# Locating a desired band gap among crystals that contain nitrogen

To find a crystal among 12 crystals that contain nitrogen with a band gap of 1.666 eV to within 0.100 eV, sequential HSE06@PBE calculations were carried out in GPAW 26.7.0. All calculations used structures previously relaxed with LDA.

Each candidate is listed below together with its known mean atomic mass.

```
candidate  structure  mean atomic mass (u)
KNO3            Pnma                 20.22
GaInN2            Cm                 53.14
InAlN2          R-3m                 42.45
Zr3Si3N8          R3                 33.57
ZrSi5N8           Pm                 24.55
Al4InBN6        P3m1                 26.47
Zr5SiN8          I-4                 42.59
AlN         wurtzite                 20.49
HfSnN2          Ima2                 81.30
Ge5SnN8         R-3m                 42.42
AlN             Pa-3                 20.49
ZnGeN2        Pna2_1                 41.51
```

Earlier results for crystals that contain nitrogen showed that those with a higher mean atomic mass mostly had a smaller band gap. This trend guided the choice of candidates. For Zr3Si3N8, calculated first, the band gap came out as 3.892 eV. Since the value exceeded the target, the next candidate was chosen with a higher mean atomic mass. The calculation for GaInN2 (53.14 u) yielded 1.681 eV. The result met the target of 1.666 eV within the tolerance, and this crystal was taken as the one sought.